For RbMnCuS2 (I-4m2), the task is to find the biaxial strain in the (001) plane at which the band gap comes to 1.19 eV, give or take 0.01 eV. The runs were done with mBJ in VASP 6.6.1. For the crystal structures, a relaxation with another method, PBE, was done first. Keep in mind that we can only run the calculations at -4.5, -3, -1.5 and 0 %, so the answer has to be one of those settings.

Starting at 0 %, the value is 1.26 eV.

Starting at an extreme setting has a useful consequence here: the value was too high, so every remaining candidate lies on the same side. The next run used -3 % and returned 1.19 eV. This result is within the tolerance, which ends the search.